## Finding, among films that contain titanium, a crystal that meets a required density of states near the Fermi level

Which of 14 films that contain titanium has a density of states near the Fermi level of 0.755 states/eV per atom, within 0.020 states/eV per atom? Calculations with r2SCAN in the unnamed code answer this, one candidate at a time.

For each of the candidates, the mean nearest-neighbour distance has been determined in previous calculations. The values are as follows.

| candidate | crystal structure | film | mean nearest-neighbour distance (Å) |
|---|---|---|---|
| TiNiGe2(100) | Pmn2_1 | 5.8 Å | 2.4776 |
| HfTi5N6(100) | C2/m | 12.9 Å | 2.0870 |
| TiAl2(100) | Cmmm | 7.9 Å | 2.7407 |
| ZrTiSi4(010) | Amm2 | 7.2 Å | 2.4850 |
| TiAl5Ru6(010) | Cmmm | 19.0 Å | 2.5731 |
| Ti2Mo2CN(100) | I-4m2 | 8.5 Å | 2.0163 |
| TiNb2Mo3(110) | P4/mmm | 9.0 Å | 2.6812 |
| LaTiO3(100) | Pnma | 8.4 Å | 2.0319 |
| Ti2Pd(101) | I4/mmm | 11.8 Å | 2.6769 |
| TiTaSi4(110) | – | 8 Å, Si at the surface | 2.5064 |
| Ti2TaBi(110) | P4/mmm | 9.8 Å | 2.7873 |
| TiW2(010) | Cmmm | 20.2 Å | 2.6824 |
| TiN(001) | rock salt | 8.5 Å | 2.0364 |
| TiVC2(110) | P4/mmm | 6.3 Å | 2.0612 |

In earlier results for films that contain titanium, the mean nearest-neighbour distance and the density of states near the Fermi level have mostly risen together, so that a larger mean nearest-neighbour distance points to a higher density of states near the Fermi level. This serves as a guide for the search. The first candidate is Ti2Pd(101), whose density of states near the Fermi level comes out as 0.927 states/eV per atom. As the last result is too high, we move to TiNiGe2(100), whose mean nearest-neighbour distance is smaller at 2.4776 Å, and obtain 0.742 states/eV per atom. This meets the target 0.755 states/eV per atom within the tolerance, and the search among the crystals concludes after two runs.